At what pressure is the lattice parameter a of YScAlN3 (Imm2) equal to 3.13 Å, within 0.01 Å? BLYP calculations in VASP give the answer. Calculations can be done at 0, 4, 8 and 12 GPa and at no other setting.

The search starts at 4 GPa, with a result of 3.17 Å. The current value is too high. It is known that pressure usually shortens the lattice parameters. This points to 12 GPa, and the run there gives 3.13 Å. This meets the target of 3.13 Å within the tolerance, and the search ends after two runs.